At which pressure does the volume per atom of Ge2Se6C (C222) reach 26.74 Å³, within 0.10 Å³? We answered this with calculations using r2SCAN+D3(BJ)-ATM in the unnamed plane-wave code. The available runs are restricted to 0, 1.5, 3 and 4.5 GPa, and intermediate settings were not computed.

Starting at 0 GPa, we obtain 29.52 Å³.

The value so far is too high, and since pressure lowers the volume per atom, the next run moved to 3 GPa, which gave 27.52 Å³.

A linear estimate from the last two runs points to about 4.2 GPa. We used 4.5 GPa, as near to this as possible, and found 26.74 Å³.

The target, 26.74 Å³, is thus reached within the tolerance after three runs, and the search ends.